At what thickness of a film with (010) faces does the band gap of GaCuSeS (Cc) reach 1.222 eV, within 0.060 eV? Calculations with LDA in CP2K answer this. Before these calculations, each structure was relaxed with PBEsol. The choice of setting is limited to 3.8, 7.7, 11.5 and 15.4 Å.

The first setting tried is 3.8 Å. It yields 1.953 eV.

The value from the first run is too high. That run used an extreme setting, so every remaining setting lies on one side. We try 7.7 Å next and get 1.184 eV. Close enough to the target of 1.222 eV. The search ends after two runs.